In this exercise we ask at which biaxial strain in the (10-10) plane the mean nearest-neighbour distance of ZnSiN2 (R3m) reaches 1.788 Å, within 0.001 Å. We answer it with PET-OMAD-S calculations in UPET. The available settings are limited to -3, -1.5, 0, +1.5 and +3 %.

As a starting point we take 0 %, which gives 1.781 Å. So far the result is too low. Here it helps that stretching a crystal usually moves its atoms apart. Following that, we move to +1.5 %, which gives 1.784 Å. Drawing a straight line through the last two points, we expect the target near +3.5 %. We run the closest setting, +3 %, and get 1.788 Å. This meets the target of 1.788 Å within the tolerance, which took three runs in all.